At what pressure is the lattice parameter c of ZrTe (Pnma) equal to 6.8979 Å, within 0.0030 Å? PBEsol calculations in VASP 6.6.1 give the answer. The available settings are 0, 1, 2 and 3 GPa, and no others can be run.

Starting at 0 GPa gives 6.9391 Å.

So far the result is too high. Because pressure usually shortens the lattice parameters, the search moves to 2 GPa, which gives 6.8998 Å. This meets the target of 6.8979 Å: 2 GPa gives 6.8998 Å.